Selecting from crystals that contain hafnium by longitudinal speed of sound

Which of 12 crystals that contain hafnium has a longitudinal speed of sound of 7.41 km/s, within 0.20 km/s? We answer this one candidate at a time. Each calculation uses MACE-MPA-0 in MACE 0.3.16.

From earlier calculations we have the following volumes per atom.

```
candidate,volume per atom (Å³)
Hf2TeS3 (Ima2),25.375
Zr2HfSi3C6 (P31m),13.317
Hf4TiO10 (C2/m),10.596
HfC (rock salt),12.573
HfVCrN3 (I4mm),10.109
MgHfN2 (P3m1),12.570
HfTi4RuC2N4 (C2),9.978
ZrHfVN3 (P-3m1),10.884
Y4HfTi2SnO14 (C2/m),12.609
Hf4WC5 (R-3m),12.052
LuZrHf2 (P-6m2),24.080
Zr2HfMoS8 (C2/m),22.288
```

The choice rests on earlier results for crystals that contain hafnium. There, a larger volume per atom mostly comes with a lower longitudinal speed of sound.

First candidate: HfC, with a longitudinal speed of sound of 6.68 km/s.

The value is too low. We choose HfVCrN3, whose volume per atom is smaller, at 10.109 Å³. It returns 6.15 km/s.

This result of HfVCrN3 runs against the guide. So the volume per atom is not the only thing that counts. We go on with the search. Being too low, this led us to a candidate with a smaller volume per atom, namely HfTi4RuC2N4 (9.978 Å³), for which the calculation gives 7.39 km/s.

This matches the target of 7.41 km/s. The crystal sought is found after three runs.